## Tuning the mean nearest-neighbour distance of Si4Ge5Sn (Imm2) by biaxial strain in the (001) plane

We want to find the biaxial strain in the (001) plane at which Si4Ge5Sn (Imm2) has a mean nearest-neighbour distance of 2.407 Å, within 0.002 Å. The runs are done with r2SCAN, using VASP. The calculations are limited to a fixed set of settings, namely -2, -1, 0, +1 and +2 %, and no values in between are available.

The first run, at 0 %, gives 2.417 Å.

The value so far is too high. Since stretching a crystal usually moves its atoms apart, the next setting should lie on the side this indicates, and so we take -1 %, which gives 2.407 Å. The result is close enough to the target of 2.407 Å, and no further runs are needed.